Here we look for a biaxial strain in the (11-20) plane that brings the density of HfMoN2 (P-6m2) to 11.67 g/cm³. The tolerance is 0.01 g/cm³. The runs use PBEsol in GPAW. Pick from 0, +0.5, +1 and +1.5 %. Those are the only settings we can run.

Our first setting is 0 %. It gives 11.86 g/cm³. The last value was too high. Since stretching a crystal usually lowers its density, the right move is toward +1 %. The result there is 11.73 g/cm³. Using a straight line through the last two runs, we expect the target near +1.46 %. The closest setting is +1.5 %, and it gives 11.67 g/cm³. That falls within the tolerance. We are done after three runs.